**Searching crystals that contain titanium for a given volume per atom**

Problem: find a crystal among 9 crystals that contain titanium with a volume per atom of 23.29 Å³, within 0.50 Å³. Method: calculate the volume per atom with LDA in CP2K, candidate by candidate.

Below, each candidate is listed with its mean atomic mass, which is known beforehand.

```
candidate   structure  mean atomic mass (u)
TiO2           C222_1                    27
TiO2           rutile                    27
TiCu2HgTe4      I-42m                   111
Ti4AlSnC2       P-6m2                    45
TiAl2PbO6       P-3m1                    41
TiTeSe          P-3m1                    85
Ti4Al2CN        P-6m2                    34
TiC         rock salt                    30
TiAl             P2/m                    37
```

Earlier results for crystals that contain titanium show that those with a higher mean atomic mass mostly have a larger volume per atom. This guides the choice.

We begin with TiCu2HgTe4. Its volume per atom comes out as 27.67 Å³. The value exceeds the target, which points to a crystal with a lower mean atomic mass. TiTeSe has 85 u, and its calculation gives 23.61 Å³. This is the crystal we were looking for, so the search ends here.